The aim of this search is to find the biaxial strain in its plane at which the mean nearest-neighbour distance of GaIn3Te4 (single layer) reaches 2.7699 Å, within 0.0020 Å. Each run is a PBE calculation in GPAW. Runs are available only at the following settings: 0, +1.5, +3 and +4.5 %.

At 0 %, the first calculation gives 2.7595 Å. So far the value is too low. It is known that stretching a crystal usually moves its atoms apart, and this points to +3 % as the next setting. The run there returns 2.7818 Å.

A linear estimate from the last two results places the target near +1.4 %. The next run is therefore at +1.5 %, the closest setting available, and it gives 2.7704 Å. The search is complete after three runs, because this value is within the tolerance.